Which of 14 crystals that contain phosphorus has a volume per atom of 15.94 Å³, within 0.60 Å³? The volume per atom is calculated for one candidate at a time, with PBEsol in VASP. The candidates and their known mean atomic mass are listed here.

```
candidate           mean atomic mass (u)
Ga3AsPN (P2_1)                        55
AlGa2P3 (P3m1)                        43
Al2GaP2N (I-4m2)                      33
Sb4P3I3 (Pm)                          96
CuAgP2Se2 (Pmc2_1)                    65
Mn3Ru3AsP2 (P-6)                      67
SrCaPI (P4/mmm)                       71
AlPO4 (C222_1)                        20
Si2GeP4 (P2_1/m)                      36
Al2B3P5 (R3m)                         24
In4B2Sb3P3 (P3m1)                     78
GaB5As3P3 (P3m1)                      37
Al4GaAs3P2 (I-4m2)                    46
Ga4Sb3P (Cm)                          84
```

Earlier results for crystals that contain phosphorus help here. In these, the volume per atom is mostly larger when the mean atomic mass is higher.

Start with Ga4Sb3P. The result is 26.28 Å³. The value is too high. A lower mean atomic mass should help, so we try AlGa2P3 (43 u). It gives 20.23 Å³. The result is above the target. We pick a crystal with a lower mean atomic mass. This is AlPO4, at 20 u. It gives 15.32 Å³. Linear estimate for the mean atomic mass: about 23 u. Nearest remaining candidate: Al2B3P5, with 24 u. Result: 14.86 Å³. Al2B3P5 went the wrong way, against the rule of thumb. The mean atomic mass alone does not decide the result. We continue. Since the value falls short of the target, Al2GaP2N is chosen next for its higher mean atomic mass of 33 u. Result: 16.31 Å³. This crystal fits. The search stops here.